### Finding the strain along [001] under uniaxial stress at which Li3PSe2S2 (Fmm2) reaches a given effective hole mass

To find the strain along [001] under uniaxial stress that gives Li3PSe2S2 (Fmm2) an effective hole mass of 1.182 mₑ within 0.020 mₑ, I ran PBE calculations in the unnamed code. The available settings for runs are -4.5, -3, -1.5 and 0 %, and no others.

I started at 0 %, which gives 1.443 mₑ. With the first run at the limit of the range giving a value that was too high, every remaining setting lies on one side of it. Next in line was -1.5 %, which gave 1.316 mₑ. The linear estimate from the last two runs is about -3.1 %. The closest setting available is -3 %, giving 1.195 mₑ. That is close enough to 1.182 mₑ, so no further runs are needed.